Biaxial strain in the (0001) plane needed for a chosen minimum direct gap in LaCuO2 (R-3m)

The aim here is to find the biaxial strain in the (0001) plane at which LaCuO2 (R-3m) has a minimum direct gap of 2.97 eV, give or take 0.01 eV. Each run uses PBEsol+U in VASP. The geometries come from an earlier relaxation with PBE. The available settings are limited to -1.5, -0.75, 0, +0.75 and +1.5 %.

Run one is at 0 % and comes out at 3.02 eV. That is above the target, and a single run does not show which way to move, so a second run is made at +0.75 %. It gives 2.97 eV. Close enough to 2.97 eV, so no further runs are needed.